Calculations with HSE06@PBE in GPAW, made for one candidate at a time, are used to identify which of 9 crystals that contain hydrogen has a band gap of 1.778 eV, within 0.100 eV. The crystal structures were relaxed beforehand with PBEsol. The table below gives the mean atomic mass of each candidate, which is available in advance.

| candidate | structure | mean atomic mass (u) |
|---|---|---|
| LaAlH6 | R-3m | 21.5 |
| Cs2Pb2H3Br3 | Pmm2 | 92.3 |
| Li2HClO | Pnma | 13.3 |
| CaMgH4 | I4_1md | 11.4 |
| Rb2MgZnH6 | Fm-3m | 26.7 |
| Sr3ReH7 | P6_3/mmc | 41.5 |
| K3NaH4 | Pm-3m | 18.0 |
| LiAlH4 | I4_1/a | 6.3 |
| Ag2HCl | R-3m | 63.0 |

Guided by earlier results for crystals that contain hydrogen, in which a higher mean atomic mass mostly came with a smaller band gap, the search picks its candidates accordingly.

For the first candidate, Ag2HCl, the band gap comes out as 1.104 eV.

The value is below the target. Moving to a lower mean atomic mass, the search turns to Sr3ReH7 (41.5 u), which gives 1.736 eV.

With this value inside the tolerance, the search is complete after two runs.